## Search over strain along [110] under uniaxial stress for a target density in Ir (fcc)

At which strain along [110] under uniaxial stress does the density of Ir (fcc) come to 22.99 g/cm³, within 0.01 g/cm³? Calculations with LDA in SIESTA are used to answer this. Runs are possible at -0.8, 0, +0.8 and +1.6 % only, so the answer has to be one of these settings.

The first run, at 0 %, gives 23.19 g/cm³. So far the result is too high, and because stretching a crystal usually lowers its density, the search moves to +1.6 %. There the calculation gives 22.99 g/cm³. With this value inside the tolerance, the search stops after two runs.